I searched for the biaxial strain in the (001) plane at which the mean nearest-neighbour distance of Fe3CoNi2 (P4/mmm) comes to 2.452 Å, with a tolerance of 0.004 Å, running MEAM in LAMMPS 22 Jul 2025. My runs are limited to -1, 0, +1 and +2 %, with nothing in between.

At 0 % the first calculation gives 2.474 Å.

At this point the value is too high. Since stretching a crystal usually moves its atoms apart, I moved to -1 %, which gave 2.449 Å. That falls inside the tolerance, and the search took two runs in total.